Strain along [110] under uniaxial stress needed for a chosen volume per atom in SnPbTeSe (P4/mmm)

Which strain along [110] under uniaxial stress brings the volume per atom of SnPbTeSe (P4/mmm) to 30.43 Å³? We accept results within 0.04 Å³. Each run is done with GPAW at the PBEsol level. The list of possible settings is fixed: -1, 0, +1 and +2 %. Runs at other settings are not possible.

Run 1 is at 0 % and gives 29.90 Å³. So far the result is too low. From physics, stretching a crystal usually gives it more volume. The next setting is chosen on the side this points to. +1 % gives 30.18 Å³. A linear estimate from the last two points puts the target near +1.9 %. We run +2 %, the closest setting. It gives 30.45 Å³. The result falls within the tolerance. The search is done, with three runs in total.